The goal is to find the biaxial strain in the (010) plane that brings the effective hole mass of CsCu2I3 (Cmcm) to 1.48 mₑ, with a tolerance of 0.01 mₑ. Each run is a PBE calculation in CP2K. The atomic positions and cell shapes were relaxed with r2SCAN first. Keep in mind that runs exist for 0, +0.75, +1.5 and +2.25 % only.

Our first run is at 0 %. The result is 1.40 mₑ. With +0.75 %, the next run gives 1.42 mₑ. This is the only direction left, because the first run used the last setting at one end of the range and its value was too low. That moved toward the target, but not far enough. The next run is further on, at +1.5 %, and gives 1.45 mₑ. Fitting a straight line through the last two runs gives about +2.25 % for the target. The next run is therefore at +2.25 %, the nearest available setting, and gives 1.48 mₑ. That meets the target of 1.48 mₑ within the tolerance, and the search ends.